Tuning the minimum direct gap of Ge3SnSe4 (single layer) through the biaxial strain in its plane

At which biaxial strain in its plane does the minimum direct gap of Ge3SnSe4 (single layer) come to 1.059 eV, within 0.010 eV? Calculations with PBE in FLEUR answer this. The data set covers -1.6, -0.8, 0, +0.8 and +1.6 % and no intermediate settings.

At 0 %, the starting run gives 1.158 eV.

This is too high, and one run does not show which way to go, so a second run follows at +1.6 %. It gives 1.258 eV.

By a linear estimate from the last two runs, the target lies at about -1.58 %. Running at -1.6 %, the nearest available setting, gives 1.056 eV.

That result is close enough to 1.059 eV, and the search stops after three runs.

For reference, the runs described above appear in the following table in the sequence in which they were performed.

| strain (%) | minimum direct gap (eV) |
|---|---|
| 0 | 1.158 |
| 1.6 | 1.258 |
| -1.6 | 1.056 |